The aim is to find the biaxial strain in the (0001) plane at which the volume per atom of Sn4TeS7 (R3m) reaches 23.884 Å³, within 0.050 Å³. Calculations with PBEsol in GPAW 26.7.0 are used to answer this. Calculations are available only at the settings -1, 0, +1 and +2 %.

Starting at 0 %, the calculation produces 24.229 Å³. It is established that stretching a crystal usually gives it more volume. Since the value so far is too high, the search moved to -1 %, where the calculation gave 23.863 Å³. Since this value is within the tolerance of the target value, no further runs are needed. An interpolation between the calculated points places the exact value of 23.884 Å³ at roughly -0.94 %.